For PtWSe4 (P2/m), we searched for the pressure that brings the density to 9.125 g/cm³, allowing a deviation of 0.030 g/cm³, using rev-vdW-DF2 as implemented in VASP 6.6.1. Runs are available at 0, 1, 2 and 4 GPa and at no other settings.

At 0 GPa, the starting point, the result is 8.915 g/cm³.

The value so far is too low. Since pressure raises the density, the next run moved to 1 GPa, which gave 9.123 g/cm³. This is within the tolerance of the target value, so the search ends here after two runs.